We search for the biaxial strain in the (0001) plane that brings the volume per atom of Nb3MoO6 (R3) to 11.367 Å³ within 0.009 Å³, using r2SCAN in VASP 6.6.1. We can run calculations only at -0.5, 0, +0.5 and +1 %.

We start at 0 % and obtain 11.309 Å³. The current result is too low, and stretching a crystal usually gives it more volume. The search therefore tries +1 % next and obtains 11.428 Å³.

A straight line through the last two runs reaches the target at about +0.49 %. The nearest available setting is +0.5 %, which gives 11.369 Å³. This lies within the tolerance around the target of 11.367 Å³, so the search stops after three runs.

The following table collects all runs from this study in the order they were carried out.

| strain (%) | volume per atom (Å³) |
|---|---|
| 0 | 11.309 |
| 1 | 11.428 |
| 0.5 | 11.369 |